We search 10 crystals that contain ruthenium for a volume per atom of 20.95 Å³ within 0.20 Å³, computing one candidate at a time with PET-OMat-S+D3(BJ) in UPET.

You start from the known mean atomic masses of the candidates, listed below.

| candidate | structure | mean atomic mass (u) |
|---|---|---|
| RuS2 | Pnnm | 55.06 |
| NbRuBi | half-Heusler | 134.32 |
| RuSb2 | Pnnm | 114.86 |
| Zr4Ru2N | Fd-3m | 83.01 |
| RuC3Br2O3 | C2/m | 38.32 |
| NbRuSb | half-Heusler | 105.25 |
| Ru2Si3 | P-4c2 | 57.28 |
| RuS2 | Pa-3 | 55.06 |
| NbRuP | half-Heusler | 74.98 |
| RuSe2 | Pnnm | 86.34 |

Earlier results for crystals that contain ruthenium show that a higher mean atomic mass mostly goes with a larger volume per atom. We use this to choose the next candidate.

The first candidate is RuS2 (Pnnm), and its volume per atom comes out as 15.02 Å³. The value is too low. Next is RuSb2, whose mean atomic mass of 114.86 u is higher, and the result is 21.06 Å³. The value is close enough to 20.95 Å³, so this crystal is the answer.